Our goal is a maximum zone-centre phonon frequency without LO shift of 184.92 cm⁻¹, within 20.00 cm⁻¹, and the candidates are 8 crystals of space group P-4m2. Each is calculated separately with LDA using SIESTA 5.4.2. For each candidate, the mean atomic mass is known in advance, as shown in the following table.

```json
[
  {"candidate": "LiInSe2", "mean atomic mass (u)": 69.93},
  {"candidate": "ScGaN2", "mean atomic mass (u)": 35.67},
  {"candidate": "Mg2PbP2", "mean atomic mass (u)": 63.55},
  {"candidate": "Pb2SeO", "mean atomic mass (u)": 127.34},
  {"candidate": "LiAgGeN2", "mean atomic mass (u)": 43.09},
  {"candidate": "GeSnPb2", "mean atomic mass (u)": 151.44},
  {"candidate": "LiAgSnN2", "mean atomic mass (u)": 52.31},
  {"candidate": "LiAgPbN2", "mean atomic mass (u)": 70.00}
]
```

Since earlier results for crystals of space group P-4m2 show that a higher mean atomic mass mostly goes with a lower maximum zone-centre phonon frequency without LO shift, the mean atomic mass of each candidate serves as a guide in choosing which one to try.

For the first candidate, LiAgPbN2, the maximum zone-centre phonon frequency without LO shift is found to be 467.89 cm⁻¹. Being above the target, the result points toward a higher mean atomic mass, so we calculate Pb2SeO (127.34 u) and find 175.14 cm⁻¹. This crystal is therefore the one the search was looking for.